To find the pressure at which LaYAl2O6 (P4/mmm) has a mean nearest-neighbour distance of 2.0057 Å (within 0.0007 Å), I did a series of PBEsol runs with VASP. The calculations can only be run at 0, 1.5, 3 and 4.5 GPa.

Starting at 4.5 GPa, I obtained 1.9926 Å.

Because pressure usually brings the atoms closer together, a value that is too low tells you which side of the range to search. I therefore went to 3 GPa and got 1.9969 Å.

A straight line through the last two runs reaches the target at about -0.1 GPa. The nearest available setting is 0 GPa, which gave 2.0059 Å.

That falls within the tolerance, so no further runs were needed.